At which strain along [0001] under uniaxial stress does Y2InN3 (P-3m1) have a uniaxial stress of −5.9 GPa, within 0.6 GPa? To be answered by LDA calculations in CP2K 2026.2. Runs are available only at -2, -1, +1 and +2 %.

At +2 %: 5.9 GPa. Value so far is too high. Since more stretching needs more tensile stress, the next setting is −1 %, which gives −2.9 GPa. Estimate by straight line: −2.0 %. Next run at −2 %: −5.8 GPa. This is within the tolerance around the target of −5.9 GPa, so the search ends here after three runs.

Table of runs, in the sequence in which they were carried out:

| strain (%) | uniaxial stress (GPa) |
|---|---|
| 2 | 5.9 |
| −1 | −2.9 |
| −2 | −5.8 |